## Searching crystals of space group P-31m for a target volume per atom

Which of these 13 crystals of space group P-31m comes to a volume per atom of 18.08 Å³, within 0.70 Å³? Each is calculated in turn with r2SCAN using VASP.

The mean atomic mass of each candidate is already known and listed below.

```
candidate    mean atomic mass (u)
Zr10AlGaSi6                    65
Mn6O                           49
Mo2Si                          73
BaW2O6                         67
La10Sn6ICl                    126
MgW2O6                         54
CaZnTe2                        90
CaW2O6                         56
SrW2O6                         61
Ag5Pb2O6                       81
Li2HfF6                        34
PbSb2O6                        61
Zr10AlGaPb6                   125
```

For crystals of space group P-31m, previous calculations show a trend: the mean atomic mass and the volume per atom mostly rise together. A higher mean atomic mass therefore suggests a larger volume per atom.

1. For CaZnTe2, calculated first, the result is 28.57 Å³.
2. The last value is too high. A lower mean atomic mass points to Mn6O, at 49 u, which gives 9.93 Å³.
3. Based on a straight line through the last two values, the target lies at a mean atomic mass of approximately 67 u. The closest candidate not yet calculated is BaW2O6, at 67 u, and its result is 15.53 Å³.
4. The last two results, joined by a straight line, reach the target at a mean atomic mass of about 75 u. Next comes Mo2Si, the closest left at 73 u, which gives 17.61 Å³.

This crystal is therefore the one sought, and the search ends after four runs.